### Finding the biaxial strain in the (001) plane that gives Ba2NbInO6 (P4/mmm) a chosen mean nearest-neighbour distance

At what biaxial strain in the (001) plane does the mean nearest-neighbour distance of Ba2NbInO6 (P4/mmm) reach 2.183 Å, to within 0.001 Å? We answer this with calculations using PBEsol in the unnamed code. Only the settings 0, +1, +2 and +3 % are open to calculation, and no values in between can be tried.

The search opens with a run at 0 %, which gives 2.174 Å.

So far the value is too low. Physics gives a clear hint here: stretching a crystal usually moves its atoms apart. Following that hint, we move to +1 % and obtain 2.183 Å.

This meets the tolerance, and no further runs are needed.